# The lattice parameter c of BN (wurtzite) as the pressure is varied

We want to know the pressure for which the lattice parameter c of BN (wurtzite) comes to 4.1901 Å within 0.0020 Å. Calculations with r2SCAN+D3(BJ), carried out in GPAW 26.7.0, will tell us. Keep in mind that runs are available only at 0, 3, 6 and 9 GPa, so the answer has to be one of these values.

At 0 GPa, where we start, the calculation gives 4.1963 Å. Our current result is too high, and we know that pressure usually shortens the lattice parameters. This tells us which side of the range to search, and the next run, with 6 GPa, gives 4.1760 Å. A straight line through the last two runs reaches the target at about 1.8 GPa. The nearest available setting is 3 GPa, and it gives 4.1860 Å. The search ends without a match. The neighbouring settings 0 GPa and 3 GPa give results on either side of the target of 4.1901 Å, but neither falls within the tolerance. The closer of the two is 3 GPa, with 4.1860 Å, and a straight line between the two results would reach the target at about 1.8 GPa.